The question is at which biaxial strain in the (0001) plane the volume per atom of MgSc2C2 (P-6m2) reaches 14.96 Å³, within 0.02 Å³. I answered it with MACE-MPA-0 calculations in MACE. The choice is limited to -1, -0.5, 0, +0.5 and +1 %, so any answer has to be one of those.

The run at 0 % is the starting point, and it yields 15.09 Å³. The value so far is too high. Since stretching a crystal usually gives it more volume, the next setting to try is -0.5 %, and that gives 14.97 Å³. That meets the target within the tolerance, and the search ends here.